**Solving for strain along [0001] under uniaxial stress: the mean nearest-neighbour distance of LaLuO3 (P3m1)**

At which strain along [0001] under uniaxial stress does the mean nearest-neighbour distance of LaLuO3 (P3m1) reach 2.2867 Å, within 0.0006 Å? SevenNet-l3i5 calculations in SevenNet answer this. Runs are possible at -1, 0, +1 and +2 %, and at no other setting.

We start at 0 % and obtain 2.2856 Å. We know that stretching a crystal usually moves its atoms apart. With the current value too low, this points to +2 %, which yields 2.2910 Å.

The target lies between the results at 0 % and +2 %, so we run at +1 %, between them. It gives 2.2884 Å. The target 2.2867 Å lies between the results for 0 % and +1 %, which are neighbouring settings, but neither result falls within the tolerance. The closest is 0 %, with 2.2856 Å. A straight line between the two results reaches the target at about +0.4 %.